I ask at which pressure the change in volume per atom of TiRu (CsCl type) reaches -1.0 %, within 0.1 %, and answer it with PBEsol calculations in ABINIT. For this question I am restricted to runs at 2.5, 5, 7.5 and 10 GPa.

At 10 GPa the result is -3.9 %. I began at an extreme setting, and the value came out too low. That leaves the settings on a single side, and of these I take 5 GPa next. The result is -2.0 %. Drawing a straight line through the two latest results, I expect the target at roughly 2.4 GPa. The nearest setting I can use is 2.5 GPa. It gives -1.0 %. This is within the tolerance, so I stop here.

For reference, here are all the runs described so far, in the order they were made.

```
pressure (GPa),change in volume (%)
10,-3.9
5,-2.0
2.5,-1.0
```